For WTe2 (Pmn2_1), we seek the biaxial strain in the (001) plane that brings the volume per atom to 25.80 Å³, allowing a deviation of 0.05 Å³. The values come from VASP calculations with rev-vdW-DF2. Calculations are available at -3.6, -2.4, -1.2 and 0 % and at no other settings.

Starting at 0 % gives a value of 26.04 Å³. So far the result is too high. It is known that stretching a crystal usually gives it more volume, and this points the search toward -2.4 %. The value there is 25.41 Å³. The linear estimate from the last two runs is about -0.9 %, and the nearest available setting, -1.2 %, yields 25.78 Å³. The search ends here. At -1.2 % the value is 25.78 Å³, close enough to 25.80 Å³, and three runs were made in all.